**Matching a desired bulk modulus within a set of crystals that contain sulfur**

To find a crystal among 9 crystals that contain sulfur whose bulk modulus is 15 GPa, within 2 GPa, we run MACE-MPA-0 calculations in MACE 0.3.16 for one candidate at a time. Earlier calculations give the mean nearest-neighbour distance for every candidate, as listed in the following table.

| candidate | mean nearest-neighbour distance (Å) |
|---|---|
| CdCuSeS (Pmm2) | 2.3903 |
| TiMnCu2S4 (I-42m) | 2.3246 |
| Zn2CdHgS4 (P3m1) | 2.4322 |
| Zr4TeS3O4 (R3) | 2.2810 |
| GaCuSO (P3m1) | 2.1399 |
| Ba4Se3S (Pm-3m) | 3.3108 |
| Cd2Pb2Te2SeS (Pm) | 2.7608 |
| NaLi4Ag3S4 (P-43m) | 2.6243 |
| Zn5Hg3S8 (P3m1) | 2.3953 |

In earlier results for crystals that contain sulfur, the mean nearest-neighbour distance and the bulk modulus mostly move in opposite directions, those with a larger mean nearest-neighbour distance having a lower bulk modulus. We follow this trend in choosing.

The search opens with GaCuSO, whose bulk modulus is 81 GPa.

The value lies above the target, so the next candidate should have a larger mean nearest-neighbour distance. We choose Cd2Pb2Te2SeS (2.7608 Å) and obtain 14 GPa.

It matches the target of 15 GPa, and the search stops with this crystal.